Searching crystals of the CsCl type that contain nickel for a chosen lattice parameter a

The aim is to find, among 14 crystals of the CsCl type that contain nickel, a crystal with a lattice parameter a of 2.913 Å, allowing 0.020 Å. Calculations with SevenNet-l3i5 in SevenNet 0.13.0 are done for one candidate after another. We start from the mean atomic mass of the candidates, which is known and listed here.

```
candidate  mean atomic mass (u)
AlNi                         43
MgNi                         41
NiB                          35
LiNi                         33
GaNi                         64
MnNi                         57
NiGe                         66
NiPd                         83
NiPt                        127
NiSn                         89
NiSi                         43
BeNi                         34
TiNi                         53
NiCu                         61
```

Earlier results for crystals of the CsCl type that contain nickel show that those with a higher mean atomic mass mostly have a larger lattice parameter a. This trend guides the choice among the candidates.

We begin with NiCu, for which the calculation gives 2.807 Å. That falls short of the target, which points to a higher mean atomic mass. The next candidate is NiPd (83 u), and it yields 2.996 Å. A straight line through the last two results puts the target at a mean atomic mass of about 73 u. Among the remaining candidates, NiGe comes nearest, at 66 u, and it gives 2.954 Å. As the value is too high, the next candidate should have a lower mean atomic mass. For GaNi, with 64 u, the calculation gives 2.914 Å. Since this result falls within the tolerance, this is the crystal that was sought, found after four runs.